**How the shortest interatomic distance of Ni2Si (Pnma) responds to pressure**

The aim is to find the pressure at which the shortest interatomic distance of Ni2Si (Pnma) reaches 2.281 Å, within 0.002 Å. Calculations with PBEsol in the unnamed plane-wave code answer this. The set of possible settings was limited to 0, 1.8, 4.2, 9, 18 and 30 GPa.

At 9 GPa, the calculation yields 2.269 Å.

The result so far is too low. It is known that pressure usually brings the atoms closer together. The next run therefore uses 1.8 GPa. It gives 2.286 Å.

A straight line through the last two runs reaches the target at about 3.9 GPa. The nearest available setting is 4.2 GPa. It gives 2.280 Å.

The result is within the tolerance. No further runs are needed.